**Searching among crystals that contain oxygen for a chosen band gap**

Here the search runs over 14 crystals that contain oxygen: the aim is a band gap of 1.243 eV, within 0.100 eV, and each candidate is calculated on its own with PBE+D3 in Quantum ESPRESSO 7.5. The structures used here come from an earlier relaxation with PBEsol, a different method from the one used for the values.

The candidates and their known values of mean atomic mass are these:

```
candidate,mean atomic mass (u)
Sr6SiGeO2 (Imm2),65.8
AlAuO2 (P6_3/mmc),64.0
Ba2AgIO6 (Fm-3m),60.5
AlInO3 (R32),38.0
Si2GeSnO8 (Pmmm),31.3
MgZn2O3 (Cm),33.8
MgO (wurtzite),20.2
Ga2O3 (R-3c),37.5
KInSeO (Pmm2),62.2
MgPbO2 (P4/nmm),65.9
In2O3 (R-3c),55.5
Li2CO3 (P2_1/m),12.3
KLi2CuO2 (I4mm),24.8
BaO2 (Cmcm),56.4
```

The choice is guided by what earlier results show for crystals that contain oxygen: those with a higher mean atomic mass mostly have a smaller band gap.

1. The first candidate is MgZn2O3, with a band gap of 1.452 eV.
2. Since the value is above the target, a crystal with a higher mean atomic mass comes next. AlInO3, whose mean atomic mass is 38.0 u, yields 2.585 eV.
3. The result for AlInO3 moved away from the target, against the rule of thumb, so the mean atomic mass is not all that counts. The search goes on. To bring the value down, the next choice has a higher mean atomic mass: In2O3, at 55.5 u, giving 1.202 eV.

That settles it: this is the crystal that meets the target of 1.243 eV.